The question is which of 12 crystals of two elements has a minimum direct gap of 1.63 eV, within 0.10 eV. We calculate the minimum direct gap for one candidate at a time, with PBE in Elk. Before these calculations, all structures were relaxed with PBE+D3(BJ).

The following table gives the known mean atomic mass of the candidates.

| candidate | structure | mean atomic mass (u) |
|---|---|---|
| MoS2 | P6_3/mmc | 53.4 |
| HfS2 | Pa-3 | 80.9 |
| MoS2 | R3m | 53.4 |
| SnS2 | I-42d | 60.9 |
| Sb2S3 | R-3m | 67.9 |
| BeCl2 | Ibam | 26.6 |
| HfS2 | P6_3mc | 80.9 |
| SnF4 | I4/mmm | 38.9 |
| HfS2 | CdI2 type | 80.9 |
| InTe | R3m | 121.2 |
| Bi2S3 | R-3m | 102.8 |
| SnSe2 | CdI2 type | 92.2 |

The choice is guided by earlier results for crystals of two elements. In those, crystals with a higher mean atomic mass mostly show a smaller minimum direct gap.

We start with SnF4 and obtain a minimum direct gap of 3.42 eV.

Since we are above the target, we move to a higher mean atomic mass. Sb2S3, at 67.9 u, gives 0.20 eV.

We are below the target and go to a lower mean atomic mass: the calculation for MoS2 (P6_3/mmc), with a mean atomic mass of 53.4 u, yields 1.70 eV.

Hence this crystal is the one we set out to find, and the search ends.